At which pressure does the density of TiC (rock salt) reach 5.067 g/cm³, within 0.009 g/cm³? Answered by r2SCAN calculations in VASP 6.6.1. Choice of setting is restricted to 0, 2.5, 5 and 10 GPa.

The first setting, 0 GPa, gives 4.889 g/cm³. Pressure raises the density. With the value too low, this points to 2.5 GPa, which gives 4.935 g/cm³.

A straight line through the last two results points to about 9.7 GPa. 10 GPa is the nearest setting and gives 5.067 g/cm³. That meets the target of 5.067 g/cm³ within tolerance after three runs. Search complete.